Using PBE in CP2K, we calculate the Fermi velocity of Pt2Si (I4/mmm) at several settings of the strain along [001] under uniaxial stress, looking for the one that gives 10.341 ×10⁵ m/s within 0.020 ×10⁵ m/s. Runs are available at 0, +0.5, +1 and +1.5 % and at no other settings.

Our starting point is 0 %, which gives 10.156 ×10⁵ m/s. The value from the first run, made at the end of the range, is too low. The remaining settings all lie on one side, so +1 % comes next. It yields 10.476 ×10⁵ m/s. A straight line through the last two runs reaches the target at about +0.58 %. The nearest available setting is +0.5 %, which gives 10.337 ×10⁵ m/s. That result is close enough to 10.341 ×10⁵ m/s, and we can stop.